# Target exciton binding energy: a search across crystals of three elements

Among 12 crystals of three elements, I searched for one whose exciton binding energy equals 1.6 eV to within 0.1 eV, using G0W0+BSE calculations in VASP 6.6.1, one candidate at a time. Before these calculations, I relaxed all structures with r2SCAN.

From earlier calculations, I have the following values of refractive index at 589 nm with excitons for the candidates.

```
candidate	structure	refractive index at 589 nm, with excitons
CaWO4	I4_1/a	2.03
TiSi3O8	Cmmm	1.99
CaMoO4	I4_1/a	1.98
BaWO4	I4_1/a	1.83
HfSiO4	F-43m	1.58
SrTiO3	I4/mcm	2.40
LiAlS2	P6_3/mmc	2.35
LiTaO3	R3c	2.26
SrWO4	I4_1/a	1.87
TiGeO4	F-43m	1.65
HfSnS4	I-4	2.38
Li2HfF6	P-31m	1.50
```

To choose among the candidates, I relied on earlier results for crystals of three elements: in these, the exciton binding energy is mostly smaller where the refractive index at 589 nm with excitons is higher.

1. The exciton binding energy of BaWO4, the first candidate, is 2.3 eV.
2. Because this is too high, I picked CaWO4 next, with a higher refractive index at 589 nm with excitons (2.03). The calculation yields 1.4 eV.
3. From a linear estimate based on the last two results, the target corresponds to a refractive index at 589 nm with excitons near 1.99. The closest remaining candidate is TiSi3O8, with 1.99. Its result is 0.7 eV.
4. The result of TiSi3O8 departs from the expected trend and moves away from the target, so more than the refractive index at 589 nm with excitons is involved. The search went on. To raise the result, I turned to SrWO4, which has a lower refractive index at 589 nm with excitons of 1.87. Its result is 1.8 eV.
5. Drawing a straight line through the two most recent results gives a refractive index at 589 nm with excitons of roughly 1.89. I therefore calculated CaMoO4 (1.98), the nearest candidate left, and obtained 1.6 eV.

That is within the tolerance of the target, and I stopped the search at this crystal.